The band gap of Ba2TiPbO6 (Fm-3m) as a function of biaxial strain in the (001) plane

At which biaxial strain in the (001) plane does the band gap of Ba2TiPbO6 (Fm-3m) reach 1.59 eV, within 0.02 eV? This is answered here by calculations with PBEsol in VASP. For reference, the available settings are 0, +1, +2 and +3 %, and no others.

The search starts at +2 %, with a result of 1.33 eV. The value is below the target, and a single run cannot tell the direction, so we try 0 % next. The result is 1.59 eV. This lies within the tolerance, so the search ends after two runs.